Which strain along [11-20] under uniaxial stress brings TaW2SnS8 (P3m1) to the wanted density?

We look for the strain along [11-20] under uniaxial stress at which the density of TaW2SnS8 (P3m1) reaches 6.50 g/cm³, within 0.01 g/cm³, and answer this with r2SCAN+D3(BJ) calculations in VASP 6.6.1. We restrict the search to 0, +1, +2 and +3 %, since the setup allows runs at these settings only.

At 0 %, the first calculation yields 6.61 g/cm³. The last run leaves the value too high. It is known that stretching a crystal usually lowers its density. Accordingly, the next run takes +1 %, giving 6.57 g/cm³. The last two runs define a straight line that meets the target at roughly +2.8 %. We take +3 %, the nearest available setting, and obtain 6.50 g/cm³. The search ends here: +3 % gives 6.50 g/cm³, which meets the target.